**On the biaxial strain in the (11-20) plane needed for a given mean nearest-neighbour distance in BN (wurtzite)**

For BN (wurtzite), the aim is a mean nearest-neighbour distance of 1.5659 Å, within 0.0010 Å, and the biaxial strain in the (11-20) plane needed for it is sought through calculations with PBE in Quantum ESPRESSO 7.5. Runs could be performed at -1.6, -0.8, 0, +0.8 and +1.6 % and at no other settings.

The search begins at +0.8 %, which gives 1.5697 Å.

The value so far was too high. Since stretching a crystal usually moves its atoms apart, the next run moved to 0 %, which gave 1.5666 Å.

So 0 % is the answer, with a value of 1.5666 Å, found after two runs.